**The minimum direct gap of crystals that contain barium: a targeted search**

Which of 11 crystals that contain barium has a minimum direct gap of 3.80 eV, within 0.20 eV? The minimum direct gap was calculated for one candidate at a time with HSE06 in VASP 6.6.1. Before these calculations, all structures were relaxed with r2SCAN.

The mean atomic mass is available for all candidates and is tabulated here.

| candidate | mean atomic mass (u) |
|---|---|
| Ba2ZrPbO6 (P4/mmm) | 66.91 |
| BaSr2Zr3O9 (P4/mmm) | 48.68 |
| Ba3Ge4 (Cmmm) | 100.36 |
| BaPbPBr (Pmm2) | 113.85 |
| BaCuF3 (cubic perovskite) | 51.57 |
| Ba2CdSe2F2 (P-4m2) | 83.29 |
| BaSrHf2O6 (Fm-3m) | 67.79 |
| BaSr2Hf3O9 (P-3m1) | 66.14 |
| Ba2TiSnO6 (Amm2) | 53.72 |
| BaSbH (R3m) | 86.70 |
| Ba2YSbO6 (Fm-3m) | 58.13 |

The selection is guided by earlier results for crystals that contain barium: in these, a higher mean atomic mass mostly goes with a smaller minimum direct gap.

1. Starting with BaSrHf2O6, the result is 5.22 eV.
2. As the result exceeds the target, the search moves to a higher mean atomic mass. The next candidate, BaSbH (86.70 u), yields 1.68 eV.
3. The next candidate is Ba2CdSe2F2, selected for its lower mean atomic mass of 83.29 u, since the previous value was too low. Its result is 2.90 eV.

The search ends here without a match. Going by the results so far and the rule that guided the search, the wanted crystal should have a mean atomic mass between 67.79 u and 83.29 u, but none of the untried candidates falls in that range. The closest result was that of Ba2CdSe2F2, at 2.90 eV.